r2SCANh calculations in the unnamed code, one candidate at a time, seek a minimum direct gap of 10.03 eV (within 0.20 eV) among 13 crystals of two elements. The crystal structures were relaxed beforehand with PBEsol. Each candidate's mean atomic mass is known beforehand and listed below.

```
candidate,structure,mean atomic mass (u)
CO2,I-42d,14.7
GeO2,P3_221,34.9
SnO2,I-42d,50.2
SiO2,Pbcn,20.0
SiO2,P4_2/mnm,20.0
SiO2,P3_221,20.0
SnO2,P4_2/mnm,50.2
SnO2,P3_221,50.2
TiO2,Pbcn,26.6
Si2C3,R3m,18.4
TiO2,I4_1/amd,26.6
ZrO2,P2_1/c,41.1
GeO2,P4_2/mnm,34.9
```

Among crystals of two elements, those with a higher mean atomic mass have mostly had a smaller minimum direct gap in earlier results, and the choice of candidates follows this.

The first candidate is SiO2 (P4_2/mnm), with a minimum direct gap of 7.33 eV.

To bring the value up, CO2 with a lower mean atomic mass (14.7 u) is calculated next: 9.93 eV.

The result is within the tolerance, and this crystal is the one sought.